# Searching among crystals that contain gallium for a given maximum zone-centre phonon frequency without LO shift

Which of 11 crystals that contain gallium has a maximum zone-centre phonon frequency without LO shift of 663 cm⁻¹, to within 20 cm⁻¹? We calculate the maximum zone-centre phonon frequency without LO shift with PET-OMAD-S+D3(BJ) in UPET, one candidate at a time. Earlier calculations have already provided the bulk modulus for all candidates. They are collected in the following table.

<table>
<tr><th>candidate</th><th>bulk modulus (GPa)</th></tr>
<tr><td>GaB5N6 (P-62m)</td><td>128.29</td></tr>
<tr><td>ScGa2In3P6 (Cm)</td><td>71.76</td></tr>
<tr><td>YAl2GaN4 (P-42m)</td><td>169.44</td></tr>
<tr><td>AlGa7As5P3 (Cm)</td><td>75.05</td></tr>
<tr><td>GaBiSeO6 (P312)</td><td>153.45</td></tr>
<tr><td>Ga4In2AsP5 (Cm)</td><td>75.81</td></tr>
<tr><td>Ga6InN7 (R3m)</td><td>176.87</td></tr>
<tr><td>ScAl4GaN6 (Cm)</td><td>188.55</td></tr>
<tr><td>AlGaIn4As6 (P3m1)</td><td>62.89</td></tr>
<tr><td>AlGaIn4N6 (P3m1)</td><td>152.07</td></tr>
<tr><td>GaInAsN (P3m1)</td><td>91.77</td></tr>
</table>

We let earlier results for crystals that contain gallium guide the choice. In those, a higher bulk modulus mostly came with a higher maximum zone-centre phonon frequency without LO shift.

Starting with GaB5N6, we obtain 1476 cm⁻¹.

This is too high, so we turn to a crystal with a lower bulk modulus: AlGaIn4As6, whose bulk modulus is 62.89 GPa. It gives 355 cm⁻¹.

The last two results, joined by a straight line, reach the target at a bulk modulus of roughly 80.86 GPa. Ga4In2AsP5, with 75.81 GPa, is the nearest candidate left, and its result is 383 cm⁻¹.

We fall short of the target, so the next candidate is GaInAsN, with a higher bulk modulus of 91.77 GPa. Its result is 614 cm⁻¹.

The search stops here without finding the crystal. The rule we followed, together with what we have computed, points to a bulk modulus between 91.77 GPa and 128.29 GPa, but no candidate left to try has a value there. Of the crystals examined, GaInAsN came nearest, with 614 cm⁻¹.